For Hf3SiO8 (Immm), the question was at which strain along [010] under uniaxial stress its uniaxial stress would equal −7.447 GPa, within 0.700 GPa. It was answered with PBEsol calculations run in Quantum ESPRESSO. Runs were possible only at -1.6, -0.8, +0.8 and +1.6 %.

The first run, at +0.8 %, gave 3.456 GPa.

At this point the result was too high. It is known that more stretching needs more tensile stress, so the search moved to −1.6 %. This gave −7.496 GPa.

This met the target within the tolerance. In all, two runs were made.

Interpolated between the runs, the setting for exactly −7.447 GPa was about −1.589 %.